# Which biaxial strain in the (001) plane gives Ge3PbSe4 (Pm) the band gap we want?

I want the band gap of Ge3PbSe4 (Pm) to come to 1.57 eV, within 0.04 eV, and I search for the biaxial strain in the (001) plane that achieves this with B3LYP calculations in VASP 6.6.1. The crystal structures come from an earlier relaxation with r2SCAN+rVV10. You can choose among -1.5, 0, +1.5 and +3 %, since these are the settings at which runs can be done.

At +1.5 %, the first result is 1.84 eV. Since the result is too high and one run shows no direction, I add a run at 0 %. It gives 1.65 eV.

That step was in the right direction, though too small. At -1.5 %, further along, I get 1.45 eV. The search ends without a match. The target of 1.57 eV lies between the results for -1.5 % and 0 %, which are neighbours, yet both miss the tolerance. I report 0 % as the closest, with 1.65 eV. Interpolating linearly between the two gives about -0.6 %.

Here are all of these runs in one table, in the order I carried them out.

```
strain (%)  band gap (eV)
1.5                  1.84
0                    1.65
-1.5                 1.45
```